This search goes through 10 crystals that contain niobium for a formation energy of −0.37 eV/atom, within 0.04 eV/atom. PBE calculations in VASP 6.6.1 treat one candidate at a time. From earlier calculations, the mean nearest-neighbour distance is known for every candidate:

```
candidate,mean nearest-neighbour distance (Å)
NbVN2 (Pmma),2.137
Nb4ZnPbC2 (P-6m2),2.388
NbW2 (I4/mmm),2.770
TaNbP2 (P4/mmm),2.530
ZrTiNb2Si4 (Pmm2),2.634
Ta3Nb3C5N (Pm),2.143
HfNbIn2Si2 (P-3m1),2.761
NbAsSe4 (Cmmm),2.593
NbMoSi4 (Cmme),2.643
NbPb2SbO6 (Amm2),2.007
```

In earlier results for crystals that contain niobium, mean nearest-neighbour distance and formation energy mostly rise together. A candidate with a larger mean nearest-neighbour distance is therefore expected to have a higher formation energy. NbAsSe4 comes first. Its formation energy is −0.25 eV/atom. Since the value is too high, Nb4ZnPbC2 is tried next for its smaller mean nearest-neighbour distance of 2.388 Å. It gives −0.36 eV/atom. That matches −0.37 eV/atom within the tolerance. The search stops after two runs.